Searching among crystals that contain gallium for a chosen bulk modulus

Task: among 12 crystals that contain gallium, locate one whose bulk modulus lies within 5.0 GPa of 161.4 GPa. Each candidate gets its own r2SCAN calculation in VASP. Earlier calculations give the formation energy for each candidate, listed in the table below.

\begin{tabular}{lr}
\hline
candidate & formation energy (eV/atom) \\
\hline
MgGa2O4 (spinel) & -2.412 \\
Ga6SbAsP4 (C222) & -0.421 \\
GaBP2 (P3m1) & -0.215 \\
GaAgHg2Se2S2 (Fmm2) & -0.396 \\
GaInN2 (P3m1) & -0.321 \\
GaSb (wurtzite) & -0.219 \\
Ga4PN3 (P-43m) & -0.417 \\
TiGa3N4 (Pm-3m) & -0.516 \\
Al3GaSbAs3 (Pm) & -0.477 \\
AlGa3Sb4 (Cm) & -0.224 \\
Ga6As5N (P31m) & -0.396 \\
Mg3GaAs (Pm-3m) & 0.033 \\
\hline
\end{tabular}

Earlier results for crystals that contain gallium show that those with a higher formation energy mostly have a lower bulk modulus. This guides the choice of candidates.

First candidate: AlGa3Sb4. Its bulk modulus comes out at 54.1 GPa. Since the value is too low, we try TiGa3N4, which has a lower formation energy (-0.516 eV/atom). Result: 230.4 GPa. Too high. We pick GaInN2 with a higher formation energy of -0.321 eV/atom and obtain 160.2 GPa. The result meets the target of 161.4 GPa, so this crystal is the answer.